**Setting the density of GeSn (R-3m) by biaxial strain in the (0001) plane**

For GeSn (R-3m), which biaxial strain in the (0001) plane gives a density of 5.29 g/cm³ within 0.01 g/cm³? Calculations with PBEsol in VASP answer this. We can run at 0, +1, +2 and +3 % and at no other setting.

At 0 %, the first calculation gives 5.51 g/cm³. The value so far is too high. Since stretching a crystal usually lowers its density, the next setting is +2 %. It gives 5.36 g/cm³. By a straight line through the last two results, the target lies at about +2.9 %. Closest setting: +3 %. It gives 5.29 g/cm³. The target was 5.29 g/cm³. This result is within the tolerance, so the search stops.